We seek the biaxial strain in its plane that brings the band gap of As4P3I3 (single layer) to 0.366 eV. The tolerance is 0.006 eV. Calculations use PBE in PySCF. Calculations are available only at 0, +1, +2 and +4 %.

The search begins at +4 %, with a result of 0.242 eV. The search began at an end of the available settings. That result falls short of the target. The next candidate is +1 %, on the only side left. It yields 0.335 eV. The last two runs suggest, by a straight line, about 0.0 %. The closest setting we can use is 0 %. It yields 0.363 eV. The target is reached within the tolerance. In total, three runs were made.